Goal: a volume per atom of 13.20 Å³ for WSnO5 (Pm), within 0.04 Å³, by choosing the biaxial strain in the (001) plane. Method: r2SCAN, run in the unnamed code. Runs are available only at -1.6, -0.8, 0, +0.8 and +1.6 %.

At 0 %, the first run yields 13.51 Å³. So far the value is too high. We know that stretching a crystal usually gives it more volume. The search therefore moves to -1.6 %. The result is 13.17 Å³. The result is close enough to 13.20 Å³. The search is complete after two runs. An interpolation between runs places exactly 13.20 Å³ at about -1.459 %.